## Searching crystals of space group F-43m for a wanted mean nearest-neighbour distance

Our candidates are 14 crystals of space group F-43m. The goal is a mean nearest-neighbour distance of 2.13 Å, within 0.03 Å. Each calculation uses MACE-MPA-0 in MACE and covers one crystal. The mean atomic mass is already known for every candidate. Here it is:

```
candidate,mean atomic mass (u)
SrCaScReO6,45
SrCaScTcO6,37
InAu4Sb,171
BaSrInBiSe6,102
Co4NiCuS8,44
Ag2PdSn,110
NaNbSnBiO6,54
TiSnO4,38
MnAlCoSi,42
LuAlNiRe,112
MnCoRhGe,72
RbCaHfNbO6,49
Li5BiO,37
BaEuHfTiO6,61
```

To choose, we use what earlier results show for crystals of space group F-43m. Those with a higher mean atomic mass mostly have a larger mean nearest-neighbour distance as well.

We begin with InAu4Sb and get 2.99 Å.

This is too high, so we go to a crystal with a lower mean atomic mass. That is MnCoRhGe, with 72 u. Its result is 2.57 Å.

We are above the target. So we look for a lower mean atomic mass. SrCaScTcO6, at 37 u, gives 2.14 Å.

So the search ends here, after three runs. This is the crystal we wanted.